The question was which of 15 crystals that contain tellurium would give a band gap of 0.579 eV, with a tolerance of 0.040 eV. Candidates were calculated one after the other with HSE06@PBE in GPAW 26.7.0. The geometries came from an earlier relaxation with PBE+D3(BJ). The known mean atomic mass of each candidate is given below.

| candidate | mean atomic mass (u) |
|---|---|
| Sb2As2Te3SeS2 (P-1) | 91.93 |
| Bi2SbAsTe5Se (Pm) | 133.16 |
| Bi4Sb4Te6Se3S3 (Pm) | 121.08 |
| W2TeS3 (Pmn2_1) | 98.58 |
| Bi4TeSe5 (C2/m) | 135.84 |
| AlGaIn2Te4 (P3m1) | 104.59 |
| BiSb3Te5Se (Cm) | 129.12 |
| In6TeSe2S3 (Cm) | 89.22 |
| WTeSe (Pnma) | 130.14 |
| Bi3SbTe3Se2S (Cm) | 132.15 |
| Ga8Te3Se3S2 (Pm) | 77.60 |
| K4PbTeC (R3m) | 71.89 |
| Ga4TeSe2S (P2/m) | 74.56 |
| Mo2Te2SeS (P3m1) | 93.02 |
| TeI2 (rutile) | 127.13 |

Among crystals that contain tellurium, earlier results indicated that the band gap was mostly smaller where the mean atomic mass was higher. The search was guided by this. K4PbTeC was taken first, and its band gap came out at 1.612 eV. The result was above the target, and we moved to a higher mean atomic mass with TeI2 (127.13 u), which gave 1.107 eV. With the result too high, we chose Bi4TeSe5, whose mean atomic mass of 135.84 u was higher. Its calculation gave 0.611 eV. This was the crystal in question, found after three runs.